# AlAgSe2 (I-42d): setting the volume per atom by way of the biaxial strain in the (001) plane

The question here is at which biaxial strain in the (001) plane the volume per atom of AlAgSe2 (I-42d) reaches 24.81 Å³, within 0.01 Å³, and we answer it with HSE06 calculations in VASP. What we have to work with is a fixed set of settings, namely -1, -0.5, 0, +0.5 and +1 %.

Beginning at 0 %, the result is 24.74 Å³. What we have so far is too low. Physics helps here: stretching a crystal usually gives it more volume. Following that, the next setting is +0.5 %, and it gives 24.81 Å³. So we have hit the target of 24.81 Å³ within the tolerance, and it took two runs in total.